Tuning the volume per atom of Sn3PO4F3 (R3) through the strain along [1-100] under uniaxial stress

Which strain along [1-100] under uniaxial stress gives Sn3PO4F3 (R3) a volume per atom of 19.04 Å³? We accept any result within 0.02 Å³. To find out, we run PBE calculations in VASP. Keep in mind that only a few settings are available. They are -0.8, 0, +0.8 and +1.6 %.

The first run is at 0 %. It gives 18.83 Å³. The current value is too low. Here the physics helps, since stretching a crystal usually gives it more volume. The next setting is therefore +1.6 %. It gives 19.03 Å³. We have hit the target within the tolerance. The search is over.